**Finding the biaxial strain in the (001) plane at which AlGa2Sb3 (Imm2) has the desired volume per atom**

This search concerns AlGa2Sb3 (Imm2): which biaxial strain in the (001) plane brings its volume per atom to 30.5 Å³, within 0.1 Å³? Each run is a calculation with PBE in VASP 6.6.1. Runs can be carried out at the following settings only: 0, +1.2, +2.4 and +3.6 %.

The search begins at +2.4 %, with a result of 30.9 Å³. As stretching a crystal usually gives it more volume, and the present result is too high, the setting 0 % lies on the appropriate side. Its run gives 30.1 Å³. Drawing a straight line through the last two results places the target at about +1.2 %. The run is made at +1.2 %, the nearest setting, and gives 30.5 Å³. The result lies within the tolerance of the target value, so the search is complete after three runs.